At which biaxial strain in the (001) plane does the mean nearest-neighbour distance of SiGeN2O (P2_1) come to 1.7174 Å, to within 0.0008 Å? Calculations with PBE in CP2K are used to answer this. Calculations are available only at the following settings: -2.4, -1.2, 0, +1.2 and +2.4 %.

The first run, at 0 %, gives 1.7079 Å.

So far the result is too low. It is known that stretching a crystal usually moves its atoms apart. The search therefore moves to +1.2 %, which yields 1.7124 Å.

From the last two runs, a linear estimate puts the target at about +2.5 %. Of the settings available, +2.4 % lies closest, and there the result is 1.7172 Å.

The result is within the tolerance, so no further run is needed. In total, three runs were made.